The question is which biaxial strain in the (001) plane brings the volume per atom of Ge2SiN4 (P2_1/m) to 11.43 Å³, with a tolerance of 0.02 Å³. It is answered with LDA calculations in CP2K 2026.2. The available settings are limited to -1.5, -0.75, 0, +0.75 and +1.5 %.

The first run, at 0 %, gives 11.32 Å³.

The value so far is too low. Since stretching a crystal usually gives it more volume, the next setting is +0.75 %, which gives 11.43 Å³.

This is within the tolerance, and the search ends here.